### Tuning the density of TiCoSb (half-Heusler) by share of Ti replaced by Zr

The workflow varies the share of Ti replaced by Zr for TiCoSb (half-Heusler). It stops when the calculated density is within 0.03 g/cm³ of 7.97 g/cm³. All runs use r2SCAN in the unnamed code. Calculations are restricted to the settings 0, 25, 50, 75 and 100 %.

The search starts at 0 %. The result is 7.57 g/cm³. An extreme setting was used first. Its result is too low. This leaves the settings on one side only. The workflow selects 50 % from them and obtains 7.83 g/cm³. A linear estimate from the last two runs puts the target near 77 %. The closest setting that can be used is 75 %. It gives 7.96 g/cm³. The result is close enough to the target. The search finishes after three runs.